At which strain along [100] under uniaxial stress does Si3Ge2SnN8 (C2/m) attain a band gap of 2.774 eV within 0.030 eV? I address this question with GLLB-SC in GPAW. The structures used here had been relaxed beforehand with PBEsol, a different method. Calculations were feasible at 0, +1.2, +2.4 and +3.6 % and at no other setting.

My first run, at +2.4 %, gives 2.574 eV. Since the result is too low and one run does not indicate the direction, I add a run at +3.6 %, which gives 2.450 eV. A linear estimate from the last two points gives about +0.5 %. I therefore run at 0 %, the nearest available setting, and get 2.855 eV. From a linear estimate based on the last two runs, I expect the target near +0.7 %. I run the closest available setting, +1.2 %, and obtain 2.711 eV. No setting met the target. The target of 2.774 eV lies between the results for 0 % and +1.2 %, which are neighbouring settings, but neither result is within the tolerance. The closest is +1.2 %, with 2.711 eV. A linear interpolation between the two suggests the target would be reached at about +0.7 %.